Finding the biaxial strain in the (001) plane that gives ZrTiZn2O6 (C2/m) a chosen minimum direct gap

For ZrTiZn2O6 (C2/m), the goal is a minimum direct gap of 2.55 eV, with a tolerance of 0.01 eV. The setting to vary is the biaxial strain in the (001) plane, and each run is a PBE calculation in the unnamed plane-wave code. The available runs cover -2, -1, 0, +1 and +2 % and nothing in between.

Starting from 0 %, the calculation gives 2.52 eV. This falls short of the target, but with only one result the direction is unclear. A second run at -1 % gives 2.49 eV. A linear estimate based on the last two runs lands at about +1.0 %, so the next run uses +1 %, the nearest available setting. It gives 2.55 eV. With the target reached within the tolerance, no further runs are needed. In total the search took three runs.